We search 10 elemental crystals for one with a shear modulus of 22.3 GPa, allowing 4.0 GPa either way. Each candidate is calculated on its own, with r2SCAN in VASP. From earlier calculations we already know the volume per atom of each candidate. Here they are:

```json
[
  {"candidate": "Ba", "structure": "bcc", "volume per atom (Å³)": 64.81},
  {"candidate": "La", "structure": "P6_3/mmc", "volume per atom (Å³)": 37.43},
  {"candidate": "Pb", "structure": "hcp", "volume per atom (Å³)": 30.93},
  {"candidate": "Nb", "structure": "Fd-3m", "volume per atom (Å³)": 18.70},
  {"candidate": "Hf", "structure": "hcp", "volume per atom (Å³)": 22.23},
  {"candidate": "Tc", "structure": "fcc", "volume per atom (Å³)": 14.24},
  {"candidate": "Sb", "structure": "bcc", "volume per atom (Å³)": 26.86},
  {"candidate": "Cu", "structure": "R-3m", "volume per atom (Å³)": 11.48},
  {"candidate": "Co", "structure": "hcp", "volume per atom (Å³)": 10.58},
  {"candidate": "Rh", "structure": "hcp", "volume per atom (Å³)": 13.81}
]
```

We can use a trend seen in earlier results for elemental crystals. Those with a larger volume per atom mostly have a lower shear modulus, which tells us where to look.

1. The first candidate is Hf, which gives 64.1 GPa.
2. That is too high, so next we try a crystal with a larger volume per atom: Pb, whose volume per atom is 30.93 Å³. It gives 11.2 GPa.
3. A linear estimate based on the last two results points to a volume per atom of about 29.10 Å³. We pick Sb, whose volume per atom of 26.86 Å³ is nearest among the remaining crystals, and get 26.6 GPa.

This search ends without finding the crystal we wanted. According to the results so far and the rule we used to choose candidates, its volume per atom should lie between 26.86 Å³ and 30.93 Å³. None of the untried candidates has a volume per atom in that range. Over all three runs, the closest result was the one for Sb, at 26.6 GPa.